Calculations with PBE+D3(BJ) in VASP 6.6.1 were run one candidate at a time to find which of 15 crystals that contain zirconium gives a formation energy of −1.16 eV/atom within 0.04 eV/atom. For all candidates, the mean atomic mass was available beforehand, as listed below.

```json
[
  {"candidate": "ZrMoTe4 (Pmn2_1)", "mean atomic mass (u)": 116.26},
  {"candidate": "ZrSnTe2Se2 (Pm)", "mean atomic mass (u)": 103.85},
  {"candidate": "ZrPtS4 (P3m1)", "mean atomic mass (u)": 69.09},
  {"candidate": "ZrMoTe2Se2 (Cm)", "mean atomic mass (u)": 100.05},
  {"candidate": "Zr2Br3Cl3 (P-62m)", "mean atomic mass (u)": 66.06},
  {"candidate": "ZrHfI8 (P2)", "mean atomic mass (u)": 128.49},
  {"candidate": "ZrHf2TaSe8 (C2/m)", "mean atomic mass (u)": 105.08},
  {"candidate": "ZrHf2VSe8 (P-3m1)", "mean atomic mass (u)": 94.24},
  {"candidate": "Zr2HfSe6 (R-3)", "mean atomic mass (u)": 92.75},
  {"candidate": "ZrS3 (P2_1/m)", "mean atomic mass (u)": 46.85},
  {"candidate": "ZrHfTa2S8 (P2/m)", "mean atomic mass (u)": 74.01},
  {"candidate": "ZrWSe4 (P2/m)", "mean atomic mass (u)": 98.49},
  {"candidate": "ZrHfTiS6 (R3)", "mean atomic mass (u)": 56.66},
  {"candidate": "Zr4HfTa3S16 (P3m1)", "mean atomic mass (u)": 66.63},
  {"candidate": "ZrPbPBr (Pmn2_1)", "mean atomic mass (u)": 102.33}
]
```

The candidates were ordered using a trend found in earlier results for crystals that contain zirconium: those with a higher mean atomic mass mostly had a higher formation energy.

1. The first candidate was ZrMoTe2Se2, with a formation energy of −0.64 eV/atom.
2. The value was above the target. Zr4HfTa3S16 followed, with a lower mean atomic mass of 66.63 u, and yielded −1.44 eV/atom.
3. Drawing a straight line through the last two points gave a mean atomic mass of about 78.33 u. ZrHfTa2S8, with 74.01 u, was nearest among those left and yielded −1.39 eV/atom.
4. Since the value fell short of the target, Zr2HfSe6 was chosen for its higher mean atomic mass of 92.75 u. The result was −1.34 eV/atom.
5. To bring the value up, a higher mean atomic mass was needed. ZrWSe4, at 98.49 u, was calculated and returned −0.77 eV/atom.
6. A linear estimate from the last two results placed the target near a mean atomic mass of 94.56 u. The closest remaining candidate, ZrHf2VSe8 at 94.24 u, returned −1.14 eV/atom.

This crystal fulfilled the target, −1.16 eV/atom, and the search ended after six runs.